From a pool of 14 crystals of space group P6/mmm, one candidate at a time is calculated with r2SCAN in the unnamed plane-wave code, with the goal of finding a basal-plane product of resistivity and mean free path of 4.97 ×10⁻¹⁶ Ω m² to within 0.40 ×10⁻¹⁶ Ω m². The Fermi velocity of each candidate, known from earlier calculations, is listed below.

| candidate | mean Fermi velocity (×10⁵ m/s) |
|---|---|
| NbP2 | 6.8 |
| ScP2 | 8.8 |
| SrGe2 | 7.4 |
| VB2 | 5.1 |
| TaB2 | 9.1 |
| MoB2 | 6.6 |
| Cu2W | 2.9 |
| ZrP2 | 7.8 |
| NbB2 | 8.5 |
| YGa2 | 6.9 |
| AlP2 | 12.7 |
| Hf | 3.4 |
| SrB2 | 4.2 |
| SrGa2 | 5.7 |

Previous results for crystals of space group P6/mmm reveal an inverse correlation: those with a higher Fermi velocity mostly exhibit a smaller basal-plane product of resistivity and mean free path. This informs the order of evaluation. MoB2 is calculated first and gives 5.50 ×10⁻¹⁶ Ω m². As this exceeds the target, a crystal with a higher Fermi velocity is chosen next: YGa2, with 6.9 ×10⁵ m/s, which gives 14.36 ×10⁻¹⁶ Ω m². The calculation for YGa2 runs against the rule of thumb, moving away from the target, so the Fermi velocity cannot be the only guide. We continue with the remaining candidates. Since the result lies above the target, the next candidate should have a higher Fermi velocity. The choice is AlP2 (12.7 ×10⁵ m/s), giving 4.80 ×10⁻¹⁶ Ω m². The target is reproduced within the tolerance, and this crystal is accordingly selected.